**CdSe (zinc blende): choosing the share of Cd replaced by Zn to reach a target density**

This section describes a search: at which share of Cd replaced by Zn does the density of CdSe (zinc blende) come to 5.17 g/cm³, within 0.01 g/cm³? The calculations were done with PBE, using VASP. The choice is limited to 0, 25, 50, 75 and 100 %. Runs at other settings are not possible.

We start at 0 % and obtain 5.33 g/cm³. Because the first run already sat at the end of the range and came out too high, every remaining setting lies on one side of it. We therefore continued with 25 % and obtained 5.30 g/cm³. Still short of the target, though the direction is right. A run at 75 % gives 5.17 g/cm³. This is within the tolerance, so the search ends here.

All runs from this section are summarised below, listed in the order in which they were done.

```
share replaced (%)  density (g/cm³)
0                              5.33
25                             5.30
75                             5.17
```